The question for Pd2Ge (P-62m) is at which share of Ge replaced by Si its density reaches 10.36 g/cm³, within 0.06 g/cm³. We answer it with PBEsol calculations in the unnamed plane-wave code. We can run the calculation at 0, 33.3, 66.7 and 100 %, but not at settings between these values.

Our first calculation was done at 0 %. It gives 10.75 g/cm³. The first run already used the setting at the end of the range, and its value came out too high. Only settings on one side remain, so the next run used 33.3 %, which gave 10.33 g/cm³. This lies close enough to the target value of 10.36 g/cm³, so no further runs are needed.